Calculations with HSE06@PBE in GPAW 26.7.0 determine the strain along [0001] under uniaxial stress at which the minimum direct gap of GaInN2 (P3m1) comes to 1.151 eV, within 0.010 eV. Geometries come from a prior relaxation with PBEsol. The choice of setting is restricted to -1.2, 0, +1.2 and +2.4 %.

The search begins at -1.2 %, giving 1.422 eV. With the first run at an extreme setting giving too high a value, the search can continue on one side only. It continues with 0 %, which gives 1.346 eV. By a straight line through the last two results, the target lies at about +3.1 %. Run at the nearest setting, +2.4 %: 1.157 eV. The result is within the tolerance, so the search stops here, after three runs.